Among 13 crystals that contain gallium, we search for one with a formation energy of -2.89 eV/atom within 0.10 eV/atom, calculating each candidate separately with LDA in SIESTA. Earlier calculations give the following values of volume per atom for the candidates.

| candidate | structure | volume per atom (Å³) |
|---|---|---|
| Sc2GaInO6 | R3 | 11.11 |
| AlGa2In5Te3Se5 | Pm | 28.95 |
| Al3Ga2As3P2 | R3m | 21.48 |
| GaS | R3m | 20.65 |
| GaTlTeSe | P4/mbm | 26.92 |
| GaSbTe2Se | C2/m | 26.82 |
| GaSbP2 | P3m1 | 24.65 |
| GaAgSeS | Amm2 | 19.69 |
| Al3Ga2InN6 | Pm | 11.28 |
| Ga8Te3Se3S2 | Pm | 24.85 |
| AlGaO3 | Cm | 9.73 |
| Ga4Bi3Sb | P-43m | 30.44 |
| GaInS2 | P6_3mc | 22.65 |

Earlier results for crystals that contain gallium show that those with a larger volume per atom mostly have a higher formation energy. This was used to guide the choice of the next candidate.

1. We start with GaInS2, which gives a formation energy of -0.73 eV/atom.
2. Since the value is too high, the next candidate is AlGaO3, with a smaller volume per atom of 9.73 Å³. Its result is -2.85 eV/atom.

This is within the tolerance, and the search ended after two runs with this crystal.